To find a formation energy of -0.45 eV/atom, within 0.10 eV/atom, among 12 crystals that contain lead, we calculate the formation energy of single candidates in turn, with MACE-MPA-0 in MACE 0.3.16.

Earlier calculations have already provided the volume per atom for all candidates. They are collected in the following table.

```
candidate       structure  volume per atom (Å³)
Si6SnPb             P-42m                 24.45
ZrHf4Pb5O15          Cmm2                 14.70
TaPb2BiO6            Pmna                 15.74
Mg2ZnPbTe4            R3m                 36.34
SrPbBi4O8            Amm2                 17.47
SnPb4Se2S3         I4/mmm                 28.09
CdPb3Te4             R-3m                 33.59
ZrPbSe3              P4mm                 31.80
Ca2ZrPbO6          P4/mmm                 14.82
TaNbAl2Pb4O12      I4/mmm                 12.76
HfAl2PbO6           I-42m                 10.71
Si4Ge3Sn2Pb2C5         Pm                 17.73
```

A useful guide comes from earlier results for crystals that contain lead. Those with a larger volume per atom mostly have a higher formation energy, so we pick candidates with this in mind. Our first candidate, TaPb2BiO6, has a formation energy of -1.82 eV/atom. The result is below the target. We therefore try SnPb4Se2S3, with a larger volume per atom of 28.09 Å³, and obtain -0.52 eV/atom. This is the crystal we were looking for, and the search ends here after two runs.